**Searching among crystals of two elements for a given band gap**

Candidates from a set of 10 crystals of two elements are calculated in turn, with HSE06@PBE in GPAW 26.7.0, until one has a band gap within 0.200 eV of 7.380 eV. Prior to the calculations, each structure was relaxed using PBE.

For all candidates, the mean atomic mass is known in advance. The values are as follows.

```
candidate     structure  mean atomic mass (u)
GeS2               Fdd2                    46
Li2Se      antifluorite                    31
BSb         zinc blende                    66
SiO2             P6_322                    20
Ga2Te5             I4/m                   111
La2O3             P-3m1                    65
SiO2               Imma                    20
Ga2O3             P-3m1                    37
SnO2              I-42d                    50
CsGa3             I-4m2                    86
```

Earlier results for crystals of two elements show that those with a higher mean atomic mass mostly have a smaller band gap. This guides the choice. The calculation for Li2Se, the first candidate, yields 3.806 eV. A value below the target calls for a lower mean atomic mass. The choice is SiO2 (P6_322), whose mean atomic mass is 20 u, and its result is 7.242 eV. The target was 7.380 eV. This crystal meets it within the tolerance, so the search stops here.